### Which biaxial strain in the (111) plane puts the mean nearest-neighbour distance of GaAl3As4 (P-43m) where we want it

The question is at which biaxial strain in the (111) plane the mean nearest-neighbour distance of GaAl3As4 (P-43m) reaches 2.449 Å, within 0.002 Å. I answered it with r2SCAN calculations in GPAW 26.7.0. Only the following settings are available for the runs: -2.25, -1.5, -0.75 and 0 %.

The first run, at 0 %, gives 2.460 Å. The value so far is too high. Since stretching a crystal usually moves its atoms apart, the next setting to try is −1.5 %, and that gives 2.436 Å. A linear estimate from the last two runs says about −0.69 %. So the next run is at −0.75 %, the nearest available, giving 2.448 Å. That meets the target within the tolerance, and the search ends here.